We look for the thickness of a film with (110) faces that gives MgCdSe2 (I-42d) a minimum direct gap of 2.42 eV, to within 0.03 eV, using PBEsol in VASP. We can run the calculations only at 4.2, 8.5, 12.7 and 17 Å.

The run at 8.5 Å gives 2.03 eV. That is too low, and one run does not show which way to go. A second run at 17 Å gives 1.77 eV. Wrong direction. The next run at 4.2 Å, on the opposite side, gives 2.44 eV. The result falls within the tolerance, and the search ends.